Which of 10 crystals that contain oxygen has a band gap of 4.8 eV, within 0.2 eV? The band gap was calculated for one candidate at a time with G0W0@PBE in VASP. All calculations start from structures relaxed with PBE.

The table below lists the mean atomic mass of each candidate, which is already known.

| candidate | structure | mean atomic mass (u) |
|---|---|---|
| BaZr2PbO6 | P4/mmm | 62.3 |
| Zr3HfO8 | Pmmm | 48.3 |
| MgZnSiGeO6 | R3 | 28.6 |
| ZrMoH2O6 | R-3 | 28.5 |
| BaSrHfTiO6 | F-43m | 54.7 |
| SrHf2PbO6 | P4/mmm | 74.8 |
| MgO | wurtzite | 20.2 |
| NaLiCl2O8 | Amm2 | 19.1 |
| MgSiO3 | R-3 | 20.1 |
| HfO2 | Pa-3 | 70.2 |

Among crystals that contain oxygen, a higher mean atomic mass has in earlier results mostly gone together with a smaller band gap, and the search makes use of this.

1. The value obtained for SrHf2PbO6, the starting candidate, is 3.8 eV.
2. As the result falls short of the target, the search moves to a lower mean atomic mass. The next candidate, BaZr2PbO6 (62.3 u), yields 3.9 eV.
3. The value lies below the target. BaSrHfTiO6, whose mean atomic mass is lower at 54.7 u, is therefore calculated next and gives 3.9 eV.
4. The next candidate is Zr3HfO8, selected for its lower mean atomic mass of 48.3 u, since the previous value was too low. Its result is 4.8 eV.

The result falls within the tolerance, so this crystal is the one that was looked for, and the search ends after four runs.